The aim was to find the shear strain between [100] and [001] that brings the mean nearest-neighbour distance of Mn2GaCoN (P4/mmm) to 2.0307 Å, within 0.0006 Å. The calculations used PET-OMat-S in UPET 0.3.1. The calculations are limited to 0, +2.25, +4.5 and +6.75 %.

A first calculation at +2.25 % yielded 2.0357 Å. Since one run alone gives no direction and the value was too high, a second run followed at 0 %. It yielded 2.0358 Å. Since the last step led away from the target, the next run was placed at +4.5 % in the opposite direction. It yielded 2.0306 Å. This meets the tolerance. In total, the search required three runs.